Which biaxial strain in the (0001) plane gives GaInAsP (P3m1) the volume per atom we want?

The goal is to find the biaxial strain in the (0001) plane that brings the volume per atom of GaInAsP (P3m1) to 24.0 Å³, with a tolerance of 0.1 Å³. Each run is a GFN1-xTB calculation in tblite 0.8.0. You can only run the calculation at the following settings: -2.4, -1.2, 0, +1.2 and +2.4 %.

The first run, at 0 %, gives 24.4 Å³. At this point the result is too high, and stretching a crystal usually gives it more volume. The search therefore continues with −1.2 %, which yields 24.0 Å³. The result is within the tolerance, and the search is finished after two runs.